Among 8 films with (110) faces that contain nickel, one is sought whose maximum atomic spin moment equals 3.0 μB within 0.1 μB. The candidates are calculated one after the other with WC in FLEUR. The geometries used here come from a relaxation carried out beforehand with PBE.

The values of density of states near the Fermi level from earlier calculations are collected in the following table.

| candidate | crystal structure | film | DOS within 0.2 eV of the Fermi level (states/eV per atom) |
|---|---|---|---|
| Al2FeNi3(110) | – | 12 Å, Fe at the surface | 0.67 |
| NiPdPt2(110) | Pmmm | 8.9 Å | 1.73 |
| MnFeNi(110) | – | 8 Å, Fe at the surface | 1.17 |
| FeNi(110) | P4/mmm | 8.9 Å | 0.91 |
| Ni2CuIr(110) | Pmmm | 8.5 Å | 1.53 |
| Ni2Pd7(110) | – | 12 Å, Ni at the surface | 1.75 |
| MnNi2(110) | – | 8 Å, Ni at the surface | 1.18 |
| MnFeNi2(110) | P4/mmm | 7.4 Å | 0.91 |

The choice is guided by earlier results for films with (110) faces that contain nickel: where the density of states near the Fermi level is higher, the maximum atomic spin moment mostly takes a smaller value.

The first crystal calculated is Ni2CuIr(110), with a result of 0.4 μB. The value is too low. Taking FeNi(110) next, whose density of states near the Fermi level is 0.91 states/eV per atom and thus lower, gives 3.0 μB. The search is thus complete: this crystal meets the requirement within the tolerance.